### Search of films with (110) faces for a wanted ionisation energy

Here the task is to pick, out of 8 films with (110) faces, one whose ionisation energy is 7.723 eV, within 0.100 eV. Each candidate is run separately with HSE06 in Quantum ESPRESSO. Before these runs, all structures were relaxed with r2SCAN.

Based on earlier calculations, the candidates have the following band gap:

| candidate | crystal structure | film | band gap (eV) |
|---|---|---|---|
| NaHS(110) | P2_1/m | 8.7 Å | 4.2 |
| NbN(110) | I4_1md | 7.1 Å | 0.5 |
| LiCl(110) | rock salt | 7.2 Å | 6.3 |
| Si(110) | Ia-3 | 7.0 Å, H-capped | 1.8 |
| BP(110) | zinc blende | 20.8 Å | 1.2 |
| SrH2(110) | fluorite | 8.3 Å | 2.6 |
| LaVO4(110) | I4_1/amd | 10.5 Å | 4.4 |
| Ba2S3(110) | I4_1md | 8.3 Å | 3.2 |

Among films with (110) faces, a larger band gap mostly goes with a higher ionisation energy, at least in earlier results. That is a useful guide here. Starting with NbN(110), the result is 2.871 eV. With the last result too low, LiCl(110) follows (band gap 6.3 eV, which is larger), and it gives 7.690 eV. Close enough: this is the crystal that was wanted.